Search over biaxial strain in the (10-10) plane for a chosen in-plane stress of AlInS3 (P6_3/mmc)

This search looks for the biaxial strain in the (10-10) plane at which the in-plane stress of AlInS3 (P6_3/mmc) equals -1.1 GPa within 0.2 GPa. Each run is a PBEsol calculation in VASP 6.6.1. Calculations can be run at -2, -1, +1 and +2 %, but not at values in between or beyond these.

The run at +2 % comes first and gives 2.3 GPa.

At this point the result was too high. It is known that more stretching needs more tensile stress, so the next run used +1 % and gave 1.2 GPa.

A straight line through the last two runs reaches the target at about -1.1 %. The nearest available setting is -1 %, which gives -1.2 GPa.

With -1.2 GPa at -1 %, the target of -1.1 GPa is reached within tolerance after three runs.